### Search among crystals that contain hafnium for a specified density

For 11 crystals that contain hafnium, the density is computed one by one with SevenNet-l3i5 using SevenNet, until a value of 6.44 g/cm³ within 0.20 g/cm³ is found. The mean atomic mass of each candidate is already known and is listed below.

```
candidate                  mean atomic mass (u)
Hf2HC (R-3m)                                 92
HfGeO4 (I4_1/amd)                            53
HfSn3O8 (C2/m)                               55
BaHfAl2O6 (Imm2)                             47
HfSnPb2O6 (Pmm2)                             81
Sr3ZrHf2O9 (P4/mmm)                          57
Zr2Hf3N5 (C2/m)                              79
SrHfO3 (cubic perovskite)                    63
Hf2SiGeO8 (C222)                             49
HfSi2SnO8 (Imm2)                             40
Zr2HfSiC4 (P3m1)                             55
```

Earlier results for crystals that contain hafnium show that a higher mean atomic mass mostly goes with a higher density. This is used to guide the choice of candidates. The search is begun with HfSn3O8, for which 7.24 g/cm³ is obtained. Since the result is too high, a lower mean atomic mass is required. The candidate Hf2SiGeO8 (49 u) gives 6.73 g/cm³. A straight line through the last two results puts the target at a mean atomic mass of about 46 u. Of the candidates left, BaHfAl2O6 comes nearest, at 47 u. It gives 6.90 g/cm³. For BaHfAl2O6, the rule of thumb fails, as the result departs from the target. Other factors besides the mean atomic mass must play a part, and the search proceeds. As the value lies above the target, HfSi2SnO8 is selected, having a lower mean atomic mass of 40 u. It gives 6.43 g/cm³. This is the crystal that was sought, and the search ends after four runs.